The aim is the biaxial strain in the (0001) plane that brings the maximum atomic spin moment of CoNi4Cu5 (P-6m2) to 1.451 μB within 0.009 μB. The calculations use AM05 in SIESTA 5.4.2. Structural relaxation had been carried out with PBEsol before the present calculations. Calculations are available only at -3, -1.5, 0, +1.5 and +3 %.

Starting at 0 %, we obtain 1.564 μB. Since the result exceeds the target and the direction of change is not yet known, a second run follows at −1.5 %, yielding 1.505 μB.

A straight line through the two most recent points meets the target near −2.9 %. The run at −3 %, the nearest possible setting, yields 1.457 μB. With this, the search for 1.451 μB is complete after three runs.